## The ionisation energy of films that contain chlorine: locating a chosen value

Among 9 films that contain chlorine, the aim is to find one with an ionisation energy of 5.757 eV, within 0.100 eV, by calculating the ionisation energy with PBEsol in GPAW for one candidate after another.

Earlier calculations provide the band gap for every candidate, as collected in the following table.

| candidate | crystal structure | film | band gap (eV) |
|---|---|---|---|
| Na4H2ClF(11-20) | – | 7 Å, F at the surface | 2.917 |
| K5Br2Cl3(100) | Immm | 4.5 Å | 4.433 |
| KNa2Cl3(010) | Immm | 11.8 Å | 4.961 |
| Cs2SnCl6(110) | Fm-3m | 14.6 Å | 2.638 |
| Li4PCl(11-20) | R-3m | 4.2 Å | 1.651 |
| Li2BrCl(11-20) | P3m1 | 16.0 Å | 5.125 |
| Bi4PClO4(010) | C2/m | 3.8 Å | 0.962 |
| Cs2HfCl6(111) | Fm-3m | 17.8 Å | 4.144 |
| Cs5Br2Cl3(110) | – | 14 Å, Br at the surface | 4.110 |

Earlier results for films that contain chlorine show that those with a larger band gap mostly have a higher ionisation energy, which guides the choice among these candidates.

For Cs2HfCl6(111), the first candidate, the result is 6.806 eV. That is too high, so a crystal with a smaller band gap comes next: Na4H2ClF(11-20), whose band gap is 2.917 eV. It gives 3.970 eV. A straight line through the last two results puts the target at a band gap of about 3.690 eV. Of those left, Cs5Br2Cl3(110) comes nearest (4.110 eV), and it gives 5.273 eV. No crystal was found. According to the guiding rule and the values computed so far, the wanted structure should have a band gap between 4.110 eV and 4.144 eV, but no untried candidate has a value in that range. The closest result was the 5.273 eV obtained for Cs5Br2Cl3(110).